Calculations with GPAW, using PBE+D3(BJ), are performed candidate by candidate in order to find which of 13 crystals that contain platinum has a formation energy of −0.389 eV/atom, within 0.010 eV/atom.

The table below gives the mean atomic mass of each candidate, which is known in advance.

| candidate | structure | mean atomic mass (u) |
|---|---|---|
| PtSn2Te6 | P-3m1 | 133 |
| NbPtS4 | P2/m | 69 |
| Nb2Pt2Se7S | Pm | 97 |
| Pt2SnS6 | P-31m | 78 |
| Pt3Te2Se3S | P3m1 | 123 |
| Pt3Te5Se | R3 | 145 |
| TiPtTe2Se2 | Pm | 109 |
| PtW3S8 | P-6m2 | 84 |
| Pt2Te3S | P3m1 | 134 |
| HfPt2Se5S | Cm | 111 |
| PtWS4 | P-6m2 | 85 |
| Pt5Se8S2 | C2/m | 111 |
| PtMoS4 | P2/m | 70 |

The choice is guided by earlier results for crystals that contain platinum, in which the formation energy is mostly higher where the mean atomic mass is higher.

The first candidate is Pt3Te2Se3S, whose formation energy comes out at −0.352 eV/atom. The next candidate, Pt5Se8S2, has a lower mean atomic mass, namely 111 u, since the last result was too high. Its value is −0.383 eV/atom. The target of −0.389 eV/atom is matched to within the tolerance, and the search among the crystals stops here.